Finding the pressure at which KNaO (half-Heusler) reaches a target mean nearest-neighbour distance

For KNaO (half-Heusler), the aim is to find the pressure at which the mean nearest-neighbour distance comes to 2.54 Å, within 0.01 Å, using PBE calculations in GPAW. Only the settings 0, 5, 10, 15 and 20 GPa were available for the runs.

First, 0 GPa is tried, giving 2.64 Å.

It is known that pressure usually brings the atoms closer together. With the present value too high, the next run therefore uses 10 GPa, which yields 2.48 Å.

According to a linear estimate from the last two runs, the target lies near 6.2 GPa. The closest available setting, 5 GPa, gives 2.54 Å.

Here the tolerance is met, and the search stops after three runs in total.